The question addressed here is what biaxial strain in its plane gives GeSnSe4 (single layer) a mean nearest-neighbour distance of 2.662 Å, within 0.003 Å. It is answered by a sequence of PBE calculations in CP2K. Calculations are available only at the following settings: -2.4, -1.2, 0, +1.2 and +2.4 %.

At 0 %, the initial calculation yields 2.641 Å. So far the result is too low. It is known that stretching a crystal usually moves its atoms apart. The search therefore moves to +1.2 %, which yields 2.654 Å. The straight line defined by the last two runs meets the target at approximately +1.9 %. The next run is therefore made at +2.4 %, the nearest available setting, giving 2.668 Å. The target of 2.662 Å is not reached within the tolerance at any available setting. It falls between the values obtained at +1.2 % and +2.4 %, which are neighbours in the list of settings. The setting +2.4 % gives the nearest value, 2.668 Å, and linear interpolation suggests about +1.9 % for the target.